For ZnHgPb6Se8 (P2/m), we search for the biaxial strain in the (001) plane that yields an in-plane stress of 0.9 GPa, allowing a deviation of 0.1 GPa. Each trial is a calculation with MACE-MPA-0 in MACE. A run is possible at each of -2.4, -1.2, +1.2 and +2.4 %, and these are the only settings we can use.

We begin at −1.2 %, where the calculation yields −0.5 GPa.

The result up to this point is too low. It is known that more stretching needs more tensile stress, so the setting has to be shifted accordingly, and with +2.4 % the calculation gives 0.9 GPa.

With this result inside the tolerance, the search stops, having taken two runs in total.